At which share of Si replaced by As does the lattice parameter c of NiPt3Si4 (Pm) reach 5.9025 Å, within 0.0020 Å? Runs with PBEsol in CP2K answer this. The choice is limited to 0, 6.25, 12.5 and 25 %, since calculations are possible at these settings and at no others.

At 6.25 %, the first calculation gives 5.8881 Å. That is too low, and one run does not show which way to go, so a second run follows at 0 %. It gives 5.8788 Å. Drawing a straight line through the last two results puts the target near 15.9 %. The run at 12.5 %, the nearest setting, gives 5.9029 Å. Since the result is within the tolerance, the search ends.